Density of HfN (rock salt) as a function of pressure

The question here is at which pressure the density of HfN (rock salt) reaches 14.83 g/cm³, within 0.05 g/cm³. We answer it with calculations using PBE in CP2K. Results can be looked up for the settings 0, 5, 10 and 20 GPa, but not for any intermediate setting.

The search begins with a run at 0 GPa. The result is 13.89 g/cm³. We know that pressure raises the density. With the value too low, the next run uses 10 GPa and gives 14.37 g/cm³. A straight line through the two latest points meets the target at roughly 19.6 GPa, so the next run is at the nearest available setting, 20 GPa. It yields 14.81 g/cm³. The result lies within the tolerance, and no further runs are needed.